**Selection by formation energy within crystals of space group P-6m2 that contain chlorine**

The task is to identify, among 11 crystals of space group P-6m2 that contain chlorine, one with a formation energy of -1.42 eV/atom within 0.04 eV/atom. Calculations with r2SCAN in VASP 6.6.1 are carried out for one candidate at a time.

The table below records the volume per atom of the candidates, taken from earlier calculations.

```
candidate,volume per atom (Å³)
Cs2TiPCl,37.253
Zn2PCl,20.237
Cs6Se2ICl,55.823
V4AsC2Cl,12.082
Mn4AsC2Cl,12.184
KPb2PCl2,28.955
Cd2AsCl,24.204
Cs2ZrPCl,40.856
Cs6S2ICl,51.729
Cs2HfPCl,40.039
Mg2PCl,22.485
```

Within crystals of space group P-6m2 that contain chlorine, earlier results suggest that the formation energy is mostly lower where the volume per atom is larger. The candidates are chosen with this in mind. The first candidate is V4AsC2Cl, whose formation energy comes out as -0.64 eV/atom. Because the result is too high, a candidate with a larger volume per atom followed, namely Cs2ZrPCl with 40.856 Å³. The calculated value is -0.97 eV/atom. The result lies above the target. Accordingly, Cs6Se2ICl was selected, whose volume per atom of 55.823 Å³ is larger. Its calculation yielded -1.40 eV/atom. The result matches the target of -1.42 eV/atom, so this is the crystal that was looked for.